Which of 11 crystals that contain nickel has a bulk modulus of 192 GPa, within 5 GPa? The bulk modulus is calculated with PET-OMat-S in UPET, one candidate at a time.

Values of volume per atom, known from earlier calculations, are as follows for each candidate.

| candidate | volume per atom (Å³) |
|---|---|
| Fe3Co4Ni2Sn3 (P-3m1) | 13.5 |
| CoNi2Mo2Si4 (P3m1) | 14.1 |
| Co3Ni5Si3Ge (Pm) | 11.1 |
| BaCoNiAs2 (I-4m2) | 20.2 |
| NiPd5Te6 (P-3m1) | 21.4 |
| InNi6Bi (Pmm2) | 13.5 |
| AlCoNi (Cm) | 11.6 |
| Ni2SeS (P-3m1) | 14.4 |
| Zn2Ni2SbAs (P4mm) | 15.3 |
| TiNi6Ir2Si3 (Pm) | 12.1 |
| Ni2Sb2PCl (P2_1) | 18.3 |

For crystals that contain nickel, earlier results suggest that a larger volume per atom usually comes with a lower bulk modulus, so the choice follows that trend. The search begins with AlCoNi, and the result is 167 GPa. The value is too low. Moving to a smaller volume per atom, we calculate Co3Ni5Si3Ge, whose volume per atom is 11.1 Å³, and obtain 195 GPa. This matches the target of 192 GPa within the tolerance. The crystal sought has been found.